Which of 12 crystals that contain chlorine has a bulk modulus of 14.3 GPa, within 3.0 GPa? The bulk modulus is calculated with SevenNet-l3i5 in SevenNet, one candidate at a time.

Earlier calculations give the mean nearest-neighbour distance of each candidate, listed below.

```
candidate    structure  mean nearest-neighbour distance (Å)
Al2Cl3F3          Fmmm                               2.0170
NaCl         rock salt                               2.8456
Mg2SnPCl3       P4/mmm                               2.7045
BaSr3Cl4F4        I4mm                               2.7397
BiSbN2Cl2         Cmmm                               2.3146
KTlCl2           P-3m1                               3.2271
NbBiN2Cl2         Cmmm                               2.2614
Pt2NCl            P4_2                               2.0401
FeBiCl          Pmn2_1                               2.4259
Mg4AsCl5         P-62m                               2.5326
Cs2CdCl4        I4/mmm                               2.9056
Ba4Mg2P3Cl3       C2/m                               2.7816
```

Earlier results for crystals that contain chlorine show that those with a larger mean nearest-neighbour distance mostly have a lower bulk modulus. This guides the choice of candidates.

We start with Al2Cl3F3: 72.8 GPa. The result exceeds the target. Moving to a larger mean nearest-neighbour distance, we take Ba4Mg2P3Cl3 (2.7816 Å), which gives 27.4 GPa. A linear estimate from the last two results points to a mean nearest-neighbour distance near 3.0022 Å. The closest remaining candidate is Cs2CdCl4, at 2.9056 Å, with 16.1 GPa. The search therefore ends: this is the crystal sought.